The task was to find the biaxial strain in the (001) plane that brought the band gap of WO3 (P4/nmm) to 2.20 eV, within 0.01 eV. Each run was an HSE06@PBE calculation done in GPAW. As a first step, done beforehand, the crystal structures had been relaxed with PBE. We could only run calculations at -1.2, 0, +1.2 and +2.4 %, so we limited the search to these settings.

As a starting point we chose 0 %. The result was 2.18 eV. The result was too low. With only one point we could not know which way to go, so a second run at -1.2 % followed. It gave 2.20 eV. That result fell within the tolerance of the target, and we ended the search after two runs.